For KAgBr2 (P-3m1), the band gap depends on pressure. The aim is a value of 2.90 eV, within 0.01 eV. The calculations are done with r2SCAN in GPAW 26.7.0. The settings at which a calculation may be performed are restricted to 0, 1, 2 and 3 GPa.

At 0 GPa, the first run yields 2.85 eV. The first run used a setting at one end of the range. Its result was too low. Only settings on one side remain. The next run uses 2 GPa. It gives 2.95 eV.

A linear estimate puts the target near 1.0 GPa. The nearest setting available is 1 GPa. There the result is 2.90 eV. This is within the tolerance. The search ends here.